# Finding a target minimum direct gap among crystals that contain tin

Which of these 14 crystals that contain tin has a minimum direct gap of 1.4 eV, to within 0.1 eV? We find out by calculating candidates one after another with r2SCAN in VASP 6.6.1. Before these calculations, the structures were relaxed with a different method, PBE. The mean atomic mass of each candidate is already known and is listed below.

```
candidate,structure,mean atomic mass (u)
BaZrSnPbO6,P4mm,65.0
Si5GeSn2,Pm,56.3
SnSiO4,Ima2,35.1
Ge3SnSe3S,R3m,75.7
SnSiO4,C222_1,35.1
Ca2HfSnO6,I4/m,47.3
Si3SnO8,C2,27.6
Ti2SnPb3O9,P4/mmm,65.3
Ba3Ti2SnO9,Pmm2,51.4
TiSnPb2O6,Pm,67.7
SnS,Pnma,75.4
Si3Sn,P3m1,50.7
Hf2SiSnO8,Cmm2,52.6
Si2Ge3SnN8,Pm,36.1
```

Among crystals that contain tin, those with a higher mean atomic mass mostly have a smaller minimum direct gap, judging by earlier results. That shapes which candidate we try. We start with Ge3SnSe3S. Its minimum direct gap is 0.5 eV. We fell short, so the next pick has a lower mean atomic mass. That is Ti2SnPb3O9, with 65.3 u, giving 2.1 eV. Linear estimate from the last two results: a mean atomic mass of about 69.8 u. Among the candidates left, TiSnPb2O6 is closest (67.7 u) and gives 2.4 eV. The result for TiSnPb2O6 goes the opposite way from what the rule of thumb suggests. Clearly more than mean atomic mass is at play here. We keep going. Since the value is too high, we try SnS, which has a higher mean atomic mass of 75.4 u. Result: 1.4 eV. So this is the one, and the search ends here.